Target: a band gap of 0.7 eV for InAs (wurtzite), within 0.1 eV. The thickness of a film with (10-10) faces is varied in r2SCAN runs with the unnamed code. Settings are limited to 3.7, 7.4, 11.2 and 14.9 Å.

First run at 7.4 Å: 1.1 eV. The result is too high. To find the direction, a second run is made at 14.9 Å, which gives 0.7 eV. With this result inside the tolerance, the search is complete.